Selecting from crystals that contain cobalt by density

The task: find one of 11 crystals that contain cobalt whose density is 11.64 g/cm³, within 0.20 g/cm³. We calculate candidates one by one with PBE in VASP 6.6.1.

For all candidates the mean atomic mass is known in advance. Here it is:

\begin{tabular}{lrr}
\hline
candidate & structure & mean atomic mass (u) \\
\hline
Al2Co2Cu & R-3m & 47 \\
FeCoNi2 & Cmmm & 58 \\
Hf2Co & antifluorite & 139 \\
Zn2CoTe3 & Imm2 & 95 \\
MgCd2Co3O6 & P3m1 & 43 \\
MgCo7O8 & P3m1 & 35 \\
SrCoO2 & P4/mmm & 45 \\
Ta4CoNi3Si4 & Pm & 89 \\
CoPtSiGe & Pm & 89 \\
CoRu3Si4 & Pm & 59 \\
AlCo2Ir & P4/mmm & 84 \\
\hline
\end{tabular}

Earlier results for crystals that contain cobalt show that those with a higher mean atomic mass mostly have a higher density. We use this to guide the choice. The search begins with FeCoNi2, at a density of 8.68 g/cm³. We need a higher value, so we move to a higher mean atomic mass. Zn2CoTe3 has 95 u and gives 5.62 g/cm³. The result for Zn2CoTe3 moves away from the target. This goes against the rule of thumb. So the mean atomic mass is not all that counts. The search goes on. We need a higher value, so we move to a higher mean atomic mass. Hf2Co has 139 u and gives 11.76 g/cm³. That matches the target of 11.64 g/cm³, and we stop here after three runs.